### Selecting from crystals of four elements on the basis of effective hole mass

Which of 9 crystals of four elements has an effective hole mass of 0.456 mₑ, within 0.070 mₑ? The effective hole mass is calculated with LAK in VASP for one candidate at a time. The crystal structures had been relaxed with PBEsol before these calculations. Earlier calculations provide the minimum direct gap for every candidate, as collected in the following table.

| candidate | minimum direct gap (eV) |
|---|---|
| Y2ScAlN4 (C2/m) | 1.88 |
| ZrTiGe2O6 (P4mm) | 3.15 |
| GaInBP3 (P3m1) | 0.69 |
| YAl4InN6 (P3m1) | 2.29 |
| YGa2InO6 (P-3m1) | 3.08 |
| AlGaInSb3 (P3m1) | 0.39 |
| CaMoSnO6 (P312) | 2.71 |
| Zn3Cd3Se5S (P3m1) | 1.56 |
| Sc2AlIn2N5 (R3m) | 2.28 |

The choice is guided by earlier results for crystals of four elements: in these, a larger minimum direct gap mostly comes with a larger effective hole mass. Calculated first, CaMoSnO6 gives 3.847 mₑ. Since the result is too high, the next candidate has a smaller minimum direct gap. This is AlGaInSb3, at 0.39 eV, and it gives 0.110 mₑ. Linear estimation from the last two results suggests a minimum direct gap of about 0.60 eV. Nearest among those left is GaInBP3, with 0.69 eV, which gives 0.298 mₑ. Too low a result calls for a larger minimum direct gap, and Zn3Cd3Se5S, with 1.56 eV, gives 0.465 mₑ. Since this is within the tolerance of the target value, this crystal is the one that was looked for, found after four runs.